At which biaxial strain in the (001) plane does C (diamond) have an in-plane stress of 14.98 GPa, within 3.00 GPa? The calculations below, done with PBE+D3(BJ) in CP2K, answer this. The available settings for runs are -2.4, -1.2, +1.2 and +2.4 %, and no others.

I started at -2.4 %, which gives -30.63 GPa. The value so far is too low. Since more stretching needs more tensile stress, the next run was -1.2 %, which gave -14.64 GPa. Drawing a straight line through the last two results puts the target near +1.0 %. I ran the nearest setting, +1.2 %, and got 13.37 GPa. This meets the target of 14.98 GPa within the tolerance, and the search stops after three runs.